# BaInP (I4_1md): volume per atom controlled by pressure

Target: a volume per atom of 27.1 Å³ ± 0.1 Å³ for BaInP (I4_1md). Setting varied: pressure. Method: PBEsol, run in Quantum ESPRESSO 7.5. The accessible settings are limited to 0, 1.5, 3 and 4.5 GPa.

The search starts at 0 GPa, which gives 29.0 Å³.

The result so far is too high. As pressure lowers the volume per atom, the search moves to 3 GPa, which yields 27.1 Å³.

The target 27.1 Å³ is met within the tolerance, and the search ends.